The question here is at which thickness of a film with (11-20) faces the work function of TaSiC2 (P3m1) reaches 4.180 eV, within 0.010 eV. We answer it with calculations using PBEsol in VASP 6.6.1. Keep in mind that runs exist for 4.8, 6.4, 8 and 9.6 Å only.

At 9.6 Å, the first run gives 4.029 eV. With the first run at the edge of the range and its value too low, there is just one direction left. We continue with 8 Å and obtain 4.146 eV. The value moved toward the target, though not far enough. A run further on, at 6.4 Å, gives 4.185 eV. That is close enough to the target of 4.180 eV, and the search ends after three runs.